The question is which of 12 crystals that contain gallium has a band gap of 2.962 eV, within 0.100 eV. I answer it by calculating the candidates one after another with PBE in CP2K 2026.2. I did not relax the structures in this step. They come from an earlier relaxation with PBEsol.

The mean atomic mass of each candidate is already known and is listed below.

\begin{tabular}{lr}
\hline
candidate & mean atomic mass (u) \\
\hline
Ga5SbAs4 (Imm2) & 77 \\
GaBPN (P3m1) & 31 \\
Sc3Al2GaN6 (C2/m) & 29 \\
AlGa4As5 (R3m) & 68 \\
NaHfGa8 (C2/m) & 76 \\
Al2GaAs2P (Imm2) & 51 \\
Al3GaInAs5 (Pm) & 64 \\
Ga2SnO4 (Ama2) & 46 \\
Ga3Ag2 (P-3m1) & 85 \\
Ga3Sb2As (P3m1) & 88 \\
Al3GaB2N6 (P1) & 21 \\
GaTlTeSe (Ama2) & 120 \\
\hline
\end{tabular}

Earlier results for crystals that contain gallium indicate that the band gap tends to be smaller when the mean atomic mass is higher, so I chose candidates with this in mind.

Starting with AlGa4As5, I get 0.634 eV for the band gap. The value is below the target. I therefore chose Al3GaB2N6, with its lower mean atomic mass of 21 u, and got 4.549 eV. A straight line through the last two results puts the target at a mean atomic mass of about 40 u. Of the remaining candidates, Ga2SnO4 comes nearest (46 u), and it gives 2.986 eV. I therefore ended the search here, since this is the crystal I set out to find.